This search seeks the strain along [11-20] under uniaxial stress for which La (hcp) has a Fermi velocity of 3.70 ×10⁵ m/s, with a tolerance of 0.01 ×10⁵ m/s. Each run is a PBEsol calculation performed in Quantum ESPRESSO 7.5. Calculations are available only at the following settings: -2.4, -1.2, 0, +1.2 and +2.4 %.

At 0 %, the initial calculation yields 3.59 ×10⁵ m/s. As the result falls short of the target and its dependence on the setting is not yet known, a second point is taken at -1.2 %, which gives 3.64 ×10⁵ m/s. A linear estimate from the two latest runs gives approximately -2.6 %. The nearest available setting is -2.4 %, where the result is 3.70 ×10⁵ m/s. This value satisfies the tolerance, and the search therefore ends.